Calculations with MACE-MPA-0 in MACE are used to find at which biaxial strain in the (001) plane the density of Li2GaRh (F-43m) comes to 5.79 g/cm³, within 0.01 g/cm³. Runs could be performed at -2.4, -1.2, 0, +1.2 and +2.4 % and at no other settings.

The first run, at 0 %, gives 5.71 g/cm³. The value so far was too low. Since stretching a crystal usually lowers its density, the next run moved to -2.4 %, which gave 5.81 g/cm³.

The target lies between the results at -2.4 % and 0 %, so the next run is at -1.2 %, between the two. It gives 5.76 g/cm³. For the neighbouring settings -2.4 % and -1.2 %, the results fall on either side of 5.79 g/cm³ and both lie outside the tolerance. -2.4 % is the closer, with 5.81 g/cm³. A straight line between the two results meets the target at about -1.9 %.